## Finding the biaxial strain in the (001) plane for a target volume per atom in HfTiNb2N4 (P2/m)

The question is at which biaxial strain in the (001) plane the volume per atom of HfTiNb2N4 (P2/m) reaches 10.51 Å³, within 0.01 Å³. Calculations with PBEsol in VASP answer it. Runs can be carried out at -0.75, 0, +0.75 and +1.5 % and at no other settings.

The search starts at 0 %. The result is 10.43 Å³. At this point the value is too low. The relevant fact is that stretching a crystal usually gives it more volume. This points to +1.5 % as the next setting. The run gives 10.59 Å³. A straight line through the two latest runs suggests about +0.75 %. The run is made at +0.75 %, the closest available setting. It gives 10.51 Å³. The result lies within the tolerance. The search took three runs in total.